Goal: pick, from 11 crystals of space group P3m1 that contain sulfur, a crystal with a lattice parameter a of 4.21 Å within 0.02 Å. The lattice parameter a comes from SevenNet-l3i5 runs in SevenNet, one candidate at a time. Each candidate's mean atomic mass is already known and appears below.

| candidate | mean atomic mass (u) |
|---|---|
| NaLiS2 | 23.5 |
| CdHgTeS | 118.2 |
| Cd4TeSeS2 | 90.0 |
| Zn2CdHgS4 | 71.5 |
| Cd2HgSeS2 | 94.8 |
| K2Sn2CS | 59.9 |
| CdS | 72.2 |
| ZnS | 48.7 |
| Mn2Ni2Te2SeS | 74.2 |
| Mg6TeS5 | 36.1 |
| Zn5Cd3S8 | 57.5 |

Earlier results show a trend within crystals of space group P3m1 that contain sulfur. A higher mean atomic mass mostly comes with a larger lattice parameter a, which points to the next candidate. First, Zn2CdHgS4 yields 4.02 Å. The value undershoots, so we select Cd2HgSeS2, whose mean atomic mass of 94.8 u is higher. This gives 4.28 Å. Fitting a straight line to the last two points gives a mean atomic mass of roughly 88.5 u. Of the remaining crystals, Cd4TeSeS2 comes closest at 90.0 u. It yields 4.36 Å. The result for Cd4TeSeS2 moves away from the target, against the rule of thumb, so mean atomic mass is not the only factor. The search continues. To bring the value down, we pick a crystal with a lower mean atomic mass, CdS at 72.2 u. It gives 4.20 Å. That value meets the target, which identifies this crystal and ends the search.